## The minimum direct gap of CdSe (wurtzite) versus the thickness of a film with (10-10) faces, and where it meets the target

Using r2SCAN in VASP 6.6.1, I searched for the thickness of a film with (10-10) faces at which CdSe (wurtzite) has a minimum direct gap of 1.428 eV, within 0.030 eV. As for the grid, it covers 3.7, 7.5, 11.2 and 14.9 Å and nothing in between, since no other settings could be run.

A first run at 3.7 Å yields 2.121 eV. With the first run at the end of the range already too high, the search could only move one way. Running 11.2 Å gave 1.556 eV. Right direction, not far enough. Going further to 14.9 Å gives 1.440 eV. That is within tolerance of the target, so the search stops here.